### Locating the biaxial strain in the (001) plane that yields a desired band gap for SrSnO3 (P4/mbm)

The aim is a band gap of 1.50 eV (tolerance 0.02 eV) for SrSnO3 (P4/mbm), to be reached by varying the biaxial strain in the (001) plane. Calculations use PBE in VASP 6.6.1. Runs can be carried out only at -2.25, -1.5, -0.75 and 0 %, with no intermediate settings.

The first run, at -2.25 %, gives 1.72 eV.

The opening run at the edge of the range produced a value that is too high. With one side excluded, the search continues at -0.75 %, which yields 1.49 eV.

The result is close enough to the target of 1.50 eV, so no further runs are needed.

Linear interpolation places exactly 1.50 eV at roughly -0.815 %.